### Finding the biaxial strain in the (111) plane at which CdF2 (fluorite) reaches the wanted birefringence

Goal: the biaxial strain in the (111) plane at which the birefringence of CdF2 (fluorite) reaches -0.003, within 0.001. Calculations with PBE in VASP answer this. Calculations can be run at -2, -1, 0, +1 and +2 % and at no other settings.

The first result, at 0 %, is 0.000. The value is too high. With one run the direction is unknown, so we try +2 %, which gives 0.006.

A linear estimate from the last two runs puts the target near −1.0 %. We run at −1 %, the closest available setting, and get -0.003. This is close enough to the target, and the search ends after three runs.

Runs to date, in order of execution:

| strain (%) | birefringence, extraordinary less ordinary index |
|---|---|
| 0 | 0.000 |
| 2 | 0.006 |
| −1 | −0.003 |